# Search for a specific minimum direct gap among crystals that contain zinc

Among 13 crystals that contain zinc, I looked for one with a minimum direct gap of 1.33 eV (within 0.10 eV), calculating candidates one by one with r2SCAN+rVV10 in VASP. The geometries used here come from an earlier relaxation with PBE. Below, the candidates are listed with their mean atomic mass, known in advance.

| candidate | mean atomic mass (u) |
|---|---|
| Zn4CdSe5 (I-4m2) | 76.88 |
| InGaZnO4 (R3m) | 44.85 |
| BaZnSe2 (P3m1) | 90.16 |
| MgZnO2 (R3m) | 30.42 |
| MgZnO2 (P3m1) | 30.42 |
| Zn5CdO6 (P3m1) | 44.61 |
| La2TiZnO6 (R-3) | 48.71 |
| Zn2HgTe3 (Imm2) | 119.02 |
| MgZnCdO3 (Imm2) | 41.68 |
| Mg3ZnO4 (Pm-3m) | 25.29 |
| MgZn2CdO4 (P3m1) | 41.43 |
| ZnSiO3 (C2/m) | 28.29 |
| Mg3ZnO4 (Cmmm) | 25.29 |

For crystals that contain zinc, previous results indicate that the mean atomic mass and the minimum direct gap tend to move in opposite directions: where the mean atomic mass is higher, the minimum direct gap is mostly smaller. This informs the order of candidates.

The first candidate is Zn2HgTe3, with a calculated minimum direct gap of 0.71 eV. Too low, so BaZnSe2 was next, as its mean atomic mass of 90.16 u is lower. The result was 1.33 eV. That matches the target of 1.33 eV, so this crystal is the one looked for.